### Reaching a target mean nearest-neighbour distance in ZrTi3N4 (C2/m) by adjusting the strain along [001] under uniaxial stress

For ZrTi3N4 (C2/m), the aim is a mean nearest-neighbour distance of 2.115 Å, within 0.001 Å. The strain along [001] under uniaxial stress is varied, and each setting is calculated with PET-MAD-S 1.6 in UPET. The accessible settings are limited to -1.5, -0.75, 0, +0.75 and +1.5 %.

The initial run is made at 0 % and gives 2.118 Å. Because stretching a crystal usually moves its atoms apart, the search can respond to a value that is too high in a definite way. It continues with -1.5 %. That run gives 2.113 Å. Drawing a straight line through the two latest points places the target near -0.90 %. The run is made at -0.75 %, the nearest available setting, and gives 2.115 Å. This result is within the tolerance. No further run is needed.